I search for the biaxial strain in its plane that gives PtSnSe4 (single layer) a band gap of 0.882 eV, within 0.007 eV. The runs use PBEsol in VASP 6.6.1. Keep in mind that the setup allows 0, +0.75, +1.5 and +2.25 % and nothing else.

At 0 %, the first run comes out at 0.793 eV. A value below the target came from the very first run, which used an extreme setting. Only the settings on the opposite side are left, and +0.75 % is tried next, giving 0.843 eV. The linear estimate from the last two runs puts the target at about +1.34 %. At +1.5 %, the closest setting I can use, the value is 0.883 eV. This meets the target 0.882 eV within the tolerance, so no further runs are needed.